We look for the share of S replaced by Se that brings the lattice parameter b of Mo2TeS3 (single layer) to 5.5822 Å (tolerance 0.0100 Å), calculating with PBEsol in GPAW 26.7.0. Keep in mind that runs are restricted to 0, 33.3, 66.7 and 100 %.

At 100 %, the result is 5.7396 Å. Too high on the first run, at the edge of the range. Only one direction is left to search. With 66.7 %, the result is 5.6819 Å. A linear estimate from the last two points puts the target near 9 %. We run the closest available setting, 0 %, and get 5.5466 Å. Since the target falls between 0 % and 66.7 %, we try 33.3 %, in between, and get 5.6077 Å. The search ends without a match. The target of 5.5822 Å falls between the results for 0 % and 33.3 %, two neighbouring settings, and neither result is close enough. 33.3 % comes nearest with 5.6077 Å. Interpolating linearly puts the target at about 19 %.